Calculations with PBEsol in GPAW were used to find the biaxial strain in the (001) plane at which the in-plane stress of CsPbF3 (cubic perovskite) came to -0.90 GPa, to within 0.20 GPa. Runs were available for -1.5, -0.75, +0.75 and +1.5 %, and only for these.

A first run was made at +1.5 %. It gave 1.46 GPa.

The value so far was too high. Because more stretching needs more tensile stress, the next run used -0.75 %, which gave -0.94 GPa.

This lay close enough to -0.90 GPa, and the search was ended after two runs.

Interpolation between the runs put exactly -0.90 GPa at about -0.713 %.